# Finding the strain along [111] under uniaxial stress that gives FeNi3 (Cu3Au type) a chosen volume per atom

The aim is a volume per atom of 11.162 Å³ for FeNi3 (Cu3Au type), within 0.005 Å³, and the setting to vary is the strain along [111] under uniaxial stress. Each run is a PBE calculation in VASP 6.6.1. Runs are possible at 0, +0.5, +1 and +1.5 %, and at no other settings.

I begin at 0 %, which gives 11.103 Å³.

The current result is too low. I use the fact that stretching a crystal usually gives it more volume, so +1 % is the natural next step. It gives 11.164 Å³.

That is within the tolerance, so I stop here.

For exactly 11.162 Å³, interpolation between the runs gives about +0.967 %.